Calculations with PBEsol in the unnamed plane-wave code seek the isotropic strain at which the pressure of GaCuSe2 (chalcopyrite) equals 3.5 GPa, within 0.3 GPa. Calculations are available only at -3, -2.25, -1.5 and −0.75 %.

The first run is made at −2.25 %. The result is 5.7 GPa. The result so far was too high. Since compressing the lattice raises the pressure, the next run used −0.75 %. It gave 1.7 GPa.

The last two runs define a straight line. It meets the target at about −1.43 %. The next run is at −1.5 %, the nearest setting. The result is 3.6 GPa. The value is within the tolerance of the target, so the search stopped.